Which of 11 crystals of the NiAs type has a volume per atom of 29.7 Å³, to within 0.5 Å³? The volume per atom is calculated with PW91 in GPAW, one candidate at a time. Known in advance for every candidate is its mean atomic mass, given here.

```
candidate	mean atomic mass (u)
GeSn	96
NbCu	78
LuTe	151
NiTe	93
ScTe	86
NiSb	90
AlCu	45
ZnSe	72
CuSn	91
ZrN	53
YTe	108
```

For crystals of the NiAs type, earlier results link a higher mean atomic mass with a larger volume per atom in most cases. That trend steers the choice of candidate.

AlCu is calculated first and gives 15.6 Å³. That is too low, so next comes a crystal with a higher mean atomic mass: YTe, at 108 u. It gives 29.5 Å³. That settles it: YTe, with 29.5 Å³, meets the target.